Calculations with PET-OMAD-S, done in UPET, are used to find the biaxial strain in the (001) plane at which the basal-plane lattice thermal conductivity at 300 K of MgCdS2 (P-4m2) comes to 11.4 W/(m K), within a tolerance of 0.1 W/(m K). For reference, the available settings are 0, +1, +2 and +3 %, and no others.

Starting at 0 %, the calculation gives 10.7 W/(m K).

Since the first run already used the outermost setting and fell short, only one side of the range is left to try. With +1 %, the value comes out at 11.1 W/(m K).

A straight line through the last two runs reaches the target at about +1.8 %. The nearest available setting is +2 %, which gives 11.6 W/(m K).

The search ends without a match. The target of 11.4 W/(m K) lies between the results for +1 % and +2 %, two neighbouring settings, but neither is within the tolerance. The closest is +2 %, with 11.6 W/(m K). A straight line between the two results reaches the target at about +1.6 %.